Among 11 crystals of space group P3m1, a crystal with an effective hole mass of 0.087 mₑ, within 0.020 mₑ, was sought. Candidates were calculated one after another using LDA in ABINIT.

Earlier calculations had already given minimum direct gap for every candidate. These values are listed below.

| candidate | minimum direct gap (eV) |
|---|---|
| InAlN2 | 1.14 |
| B3Sb2As | 1.19 |
| InAlSb2 | 0.47 |
| YScGaN3 | 1.66 |
| Mg3ZnS4 | 2.64 |
| GaAlN2 | 3.15 |
| Mg2HgS3 | 1.02 |
| Mg3ZnO4 | 2.23 |
| B3AsP2 | 2.64 |
| MgBeSe2 | 2.62 |
| Mg3ZnSe4 | 1.86 |

Earlier results for crystals of space group P3m1 showed that those with a larger minimum direct gap mostly had a larger effective hole mass. This guided the choice of candidates.

Mg2HgS3 was calculated first and gave 0.347 mₑ. The value was too high. The search moved to a smaller minimum direct gap with InAlSb2 (0.47 eV), which gave 0.093 mₑ. With a result within the tolerance around the target of 0.087 mₑ, this crystal was taken as the match after two runs.